# Setting the density of NiCu5Sn2 (Amm2) through the biaxial strain in the (010) plane

At what biaxial strain in the (010) plane does NiCu5Sn2 (Amm2) reach a density of 9.53 g/cm³, to within 0.01 g/cm³? I run PBEsol calculations in VASP to answer that. The available runs cover -3, -2, -1 and 0 %, with nothing in between.

My first run is at 0 %. It gives 9.38 g/cm³. At this point the result is too low, and stretching a crystal usually lowers its density. That points to −1 %, and the run there gives 9.43 g/cm³.

The linear estimate from the last two runs puts the target at about −3.0 %. At −3 %, the closest setting I can use, the value is 9.53 g/cm³. This meets the target 9.53 g/cm³ within the tolerance, so no further runs are needed.